### Finding the biaxial strain in the (010) plane at which K2HBrO (P2_1/m) reaches a target in-plane stress

Which biaxial strain in the (010) plane gives K2HBrO (P2_1/m) an in-plane stress of 0.37 GPa? We accept results within 0.05 GPa. The calculations use VASP with PBEsol. Only a fixed set of settings can be used. These are -1.6, -0.8, +0.8 and +1.6 %.

At -1.6 %, the first run gives -0.56 GPa. So far the result is too low. Because more stretching needs more tensile stress, the next setting is +0.8 %. It gives 0.26 GPa. We moved the right way but not far enough. At +1.6 % we get 0.51 GPa. No setting meets the target. The target of 0.37 GPa lies between the results for +0.8 % and +1.6 %, which are neighbours. Neither result is within the tolerance. The closest is +0.8 %, with 0.26 GPa. A straight line between the two results reaches 0.37 GPa at about +1.15 %.